Which of 12 crystals of the WC type has a Fermi velocity of 2.592 ×10⁵ m/s, within 0.200 ×10⁵ m/s? We calculate the Fermi velocity one candidate at a time with PBEsol in SIESTA. For the structures, we relied on a prior relaxation with PBE. For every candidate, the mean atomic mass is known in advance. Here they are:

| candidate | mean atomic mass (u) |
|---|---|
| MoN | 54.98 |
| TiN | 30.94 |
| MoP | 63.46 |
| TaC | 96.48 |
| AgAu | 152.42 |
| WN | 98.92 |
| NbP | 61.94 |
| TiAl | 37.42 |
| TiIn | 81.34 |
| MoC | 53.98 |
| CoPd | 82.68 |
| CoCu | 61.24 |

Among crystals of the WC type, a higher mean atomic mass has mostly gone with a higher Fermi velocity in earlier results. We use that to guide the choice.

We start with MoN, which gives a Fermi velocity of 6.183 ×10⁵ m/s.

The value lies above the target, and TiAl, whose mean atomic mass of 37.42 u is lower, is tried next. The result is 2.913 ×10⁵ m/s.

From a straight line through the last two results, the target lies at a mean atomic mass of about 35.70 u. The best match left is TiN, with 30.94 u, and it gives 2.709 ×10⁵ m/s.

That matches the target of 2.592 ×10⁵ m/s, and the search ends after three runs.